Among 11 crystals of three elements, a crystal with a refractive index of 2.21, within 0.04, is sought. Each candidate is calculated in turn with PBEsol using the unnamed plane-wave code. For each candidate, the band gap from previous calculations is given in the table below.

```
candidate                  band gap (eV)
PaNa3F8 (I4/mmm)                     4.5
BaSnO3 (cubic perovskite)            0.9
PaYO4 (I4_1/amd)                     2.9
NbAlO4 (C2/m)                        3.6
Al3GaO6 (R-3)                        4.8
ScSbO3 (R3m)                         3.3
ZnBeSe2 (P-4m2)                      2.4
Al5InP6 (P3m1)                       1.3
YAgO2 (P6_3/mmc)                     2.6
Sc2BiF9 (Cmmm)                       4.5
ZrHf5N8 (I-4)                        1.7
```

As a guide, earlier data on crystals of three elements show that the refractive index is mostly lower for those whose band gap is larger.

Candidate 1 is PaNa3F8, and the result is 1.51. The result is too low. The next candidate, ZnBeSe2, has a smaller band gap (2.4 eV) and gives 2.59. A straight line through the last two results puts the target at a band gap of about 3.1 eV. Of the remaining candidates, ScSbO3 comes nearest (3.3 eV) and gives 2.21. The target of 2.21 is met by ScSbO3, at 2.21. The search took three runs.